Crystals that contain lutetium: selection by effective electron mass

Calculations with LDA in VASP 6.6.1, made for one candidate at a time, are used to identify which of 13 crystals that contain lutetium has an effective electron mass of 0.33 mₑ, within 0.02 mₑ.

Values of the minimum direct gap, taken from earlier calculations, are shown for every candidate in the table.

| candidate | structure | minimum direct gap (eV) |
|---|---|---|
| Lu2GaInO6 | P-6m2 | 2.327 |
| Lu2MgO4 | I4/mmm | 3.530 |
| LuGaO3 | R3c | 3.865 |
| Lu2AlGaO6 | P-6m2 | 3.212 |
| LuTaGe2O6 | Fm-3m | 1.493 |
| LuScAl2O6 | P-3m1 | 4.421 |
| LuYGaN3 | P3m1 | 1.740 |
| Lu2ScGaO6 | P-6m2 | 2.813 |
| LuScTa2O8 | I-4m2 | 3.911 |
| LaLuAl2O6 | P4/mmm | 3.586 |
| LuYO3 | P3m1 | 4.627 |
| Lu2CdS4 | spinel | 0.798 |
| Lu2AlGaO6 | R3 | 4.102 |

For crystals that contain lutetium, earlier results indicate that the effective electron mass is mostly larger where the minimum direct gap is larger. This trend guides the choice. Calculation begins with LuGaO3, which gives 0.38 mₑ. The value is above the target. Moving to a smaller minimum direct gap, the search turns to LaLuAl2O6 (3.586 eV), which gives 0.49 mₑ. The rule of thumb fails for LaLuAl2O6, whose result moved away from the target, indicating that the minimum direct gap does not account for everything. More candidates follow. A smaller minimum direct gap is needed after this high result, and Lu2ScGaO6, at 2.813 eV, is calculated next, giving 0.83 mₑ. For Lu2ScGaO6, the result departs from the target instead of approaching it, so the minimum direct gap alone does not decide the outcome. The search goes on. Since the result exceeds the target, the next candidate is Lu2CdS4, with a smaller minimum direct gap of 0.798 eV. Its result is 0.20 mₑ. Joining the last two results by a straight line gives a minimum direct gap of roughly 1.214 eV for the target. With a minimum direct gap of 1.493 eV, LuTaGe2O6 is the closest of those left, and its result is 0.28 mₑ. The last two results, on a straight line, point to a minimum direct gap near 1.927 eV. Among the candidates not yet calculated, LuYGaN3 (1.740 eV) lies nearest and gives 0.31 mₑ. With this value inside the tolerance, the search is complete after six runs.